We searched 9 crystals with the spinel structure for one with a minimum direct gap of 3.62 eV, within 0.10 eV. Each candidate was calculated in turn with HSE06@PBE in GPAW 26.7.0. All structures were first relaxed with PBEsol.

The known mean atomic mass of every candidate is listed below.

| candidate | mean atomic mass (u) |
|---|---|
| Mg2GeO4 | 26.46 |
| In2CdO4 | 58.01 |
| ZnAl2O4 | 26.19 |
| MgGa2O4 | 32.54 |
| Mg2SiO4 | 20.10 |
| CaAl2S4 | 31.75 |
| Mg2SnO4 | 33.05 |
| Ge2SiN4 | 32.77 |
| Lu2ZnS4 | 77.65 |

Among crystals with the spinel structure, a higher mean atomic mass mostly goes with a smaller minimum direct gap, according to earlier results. This trend guided the search.

We began with Mg2SiO4, which gives 6.96 eV. To lower the result, we chose Lu2ZnS4, whose mean atomic mass is higher (77.65 u). This gives 1.65 eV. The linear estimate for the mean atomic mass is 56.30 u. Among those left, In2CdO4 is closest, at 58.01 u. Its value is 2.57 eV. A linear estimate places the target near a mean atomic mass of 35.59 u. The closest remaining candidate is Mg2SnO4, with 33.05 u, which gives 3.71 eV. It is therefore the crystal we were looking for. The search took four runs.